The question was which of these 12 crystals that contain arsenic has a formation energy of -0.335 eV/atom, give or take 0.020 eV/atom. I ran the candidates one by one with PBE in ABINIT.

The table lists the mean atomic mass of each candidate. These values were known beforehand.

\begin{tabular}{lr}
\hline
candidate & mean atomic mass (u) \\
\hline
Al4SbAsP2 (Cm) & 46 \\
Ga10SbAsP8 (Pm) & 57 \\
Al2AsP (R3m) & 40 \\
AlIn2AsP2 (Cm) & 66 \\
Al3Ga2Sb2As2P (Cm) & 64 \\
In4SbAsP2 (Cm) & 90 \\
In2BSb2As (P3m1) & 93 \\
AlGaAsP (I2\_12\_12\_1) & 51 \\
AlGa2SbAs2 (I-4m2) & 73 \\
YAsO4 (I4\_1/amd) & 38 \\
AlIn2Sb2As (P3m1) & 96 \\
Ga4SbAsP2 (Cm) & 67 \\
\hline
\end{tabular}

Earlier results help here. For crystals that contain arsenic, those with a higher mean atomic mass mostly show a higher formation energy. So the mean atomic mass guides the search.

The first run was for AlIn2Sb2As. It gave a formation energy of -0.173 eV/atom.

The result was above the target. So I went to a lower mean atomic mass and chose In4SbAsP2 (90 u). That gave -0.183 eV/atom.

The value was too high, so the next candidate needed a lower mean atomic mass. AlGa2SbAs2 has 73 u. Its result was -0.307 eV/atom.

A straight line through the last two results puts the target at a mean atomic mass of about 69 u. Of those left, Ga4SbAsP2 comes nearest, at 67 u. It gave -0.303 eV/atom.

The result for Ga4SbAsP2 moved away from the target, against the rule of thumb. So mean atomic mass isn't all that counts. I carried on with the search. Since the value was above the target, AlIn2AsP2 was tried next, with a lower mean atomic mass of 66 u. The result was -0.333 eV/atom.

That matches -0.335 eV/atom within the tolerance. This is the one. It took five runs.